Among 10 crystals that contain gallium, find one with a band gap of 1.55 eV to within 0.10 eV. Each candidate needs its own HSE06 calculation in VASP. The structures were relaxed beforehand with PBEsol.

The table below gives the known mean atomic mass of each candidate.

| candidate | mean atomic mass (u) |
|---|---|
| Ga2GeTe4 (I-4m2) | 103.21 |
| GaIn3P4 (Amm2) | 67.26 |
| Sc3Ga2InN6 (P3m1) | 39.43 |
| GaInSb2 (I-42d) | 107.02 |
| AlGaIn2O6 (P-6m2) | 42.23 |
| Sr2TaGaO6 (Fm-3m) | 52.19 |
| GaB3SbAs3 (Ima2) | 56.08 |
| Ga3AsPN (P3m1) | 54.85 |
| GaIn3N4 (P3m1) | 58.78 |
| TaGaC2 (P6_3mc) | 68.67 |

For crystals that contain gallium, earlier results link mean atomic mass and band gap. Where the mean atomic mass is higher, the band gap is mostly smaller. That steers the search.

Start with Ga2GeTe4. The calculated band gap is 0.00 eV.

Too low. The next candidate should have a lower mean atomic mass. We take GaIn3P4 (67.26 u), which gives 1.49 eV.

That is the crystal we wanted. It took two runs.